## Finding the strain along [001] under uniaxial stress that gives BaSrTi2O6 (P4/mmm) a chosen volume per atom

Let me now determine at which strain along [001] under uniaxial stress the volume per atom of BaSrTi2O6 (P4/mmm) equals 12.608 Å³ to within 0.009 Å³. I calculate it with PBE, running VASP. My calculations are limited to the following settings: -1.5, -0.75, 0, +0.75 and +1.5 %.

My first calculation is at 0 %. It gives 12.681 Å³. The current result is too high. I use the fact that stretching a crystal usually gives it more volume, so -1.5 % is the natural next step. It gives 12.588 Å³. One result at -1.5 % and one at 0 % enclose the target. The run at -0.75 %, between the two, gives 12.634 Å³. No available setting works here. The target of 12.608 Å³ falls between the results of the neighbours -1.5 % and -0.75 %, and neither is within the tolerance. The closest is -1.5 % at 12.588 Å³. Interpolating linearly, I would expect the target at roughly -1.17 %.